Here's a search for the thickness of a film with (001) faces at which Na3PS4 (I-43m) has an electron affinity of 3.445 eV (tolerance 0.008 eV). All runs are PBEsol, done in GPAW 26.7.0. For reference, the setup only allows runs at 6.9, 10.4, 13.8 and 17.3 Å.

First run: 13.8 Å, giving 3.397 eV.

Too low. With only one point it isn't clear which way to move, so I tried 6.9 Å next and got 3.292 eV.

The value moved away from the target, so 17.3 Å, on the other side, is next. The result is 3.448 eV.

Good enough, as it's inside the tolerance, and the search ends there.